The target for HfB2 (P6/mmm) is a bulk modulus of 226 GPa, within 2 GPa. The setting to find is the share of Hf replaced by Ta, and PET-OMAD-S calculations in UPET are used for it. Keep in mind that runs are restricted to 0, 25, 50, 75 and 100 %.

The search begins at 25 %, with a result of 231 GPa.

That is too high. One run alone does not tell which way to go, so the next is at 0 %. It gives 226 GPa. Close enough to the target of 226 GPa. The search ends after two runs.